The question is at which share of In replaced by Al the volume per atom of GaIn3P4 (Pm) reaches 21.6 Å³, within 0.2 Å³. This is answered by calculations with r2SCAN in the unnamed code. The available settings are limited to 0, 33.3, 66.7 and 100 %.

A first calculation was made at 33.3 %, giving 22.9 Å³. Because the value lies above the target and the direction is unknown after one run, a run at 100 % followed. It gives 20.5 Å³. A linear estimate from the last two runs puts the target at about 69 %. The closest setting available, 66.7 %, was used and gives 21.7 Å³. The result is close enough to the target of 21.6 Å³, and three runs were needed in total.